### Adjustment of biaxial strain in the (001) plane to reach a set density for CdPb3S4 (Pmmm)

The aim was to find the biaxial strain in the (001) plane at which the density of CdPb3S4 (Pmmm) reached 7.100 g/cm³, within 0.010 g/cm³. This was determined by calculations with SevenNet-0 in SevenNet. Calculations could be carried out only at -1, 0, +1 and +2 %.

At 0 %, the starting point, the result was 7.013 g/cm³.

The result up to this point was too low. Because stretching a crystal usually lowers its density, the setting was changed to -1 %. This gave 7.095 g/cm³. This lay within the tolerance, and no further settings were tried.